The share of Sn replaced by Ge at which Si3Sn3N8 (Pm) reaches the target density

The aim is to find the share of Sn replaced by Ge at which Si3Sn3N8 (Pm) has a density of 4.25 g/cm³, to within 0.03 g/cm³. Each run uses PBEsol in GPAW 26.7.0. Results can be obtained at 0, 33.3, 66.7 and 100 %, but not at intermediate settings.

The first run, at 66.7 %, gives 4.53 g/cm³. The value is above the target, but the direction of change is not yet known. At 100 %, a second run gives 4.26 g/cm³. With the target at 4.25 g/cm³, the result falls within the tolerance. The search therefore stops.